We search for the biaxial strain in the (0001) plane that gives Na6BiP (P-6m2) a density of 2.897 g/cm³ within 0.006 g/cm³. The density is calculated with r2SCAN in VASP. Only the settings 0, +0.75, +1.5 and +2.25 % are available for calculation.

A first calculation at 0 % gives 2.931 g/cm³. The search has so far given a value that is too high. We used the fact that stretching a crystal usually lowers its density to choose the next setting. That setting is +1.5 %. The result is 2.856 g/cm³. A straight line through the last two runs reaches the target at about +0.68 %. The nearest available setting is +0.75 %, which gives 2.896 g/cm³. The target is met within the tolerance. The search ends with this run.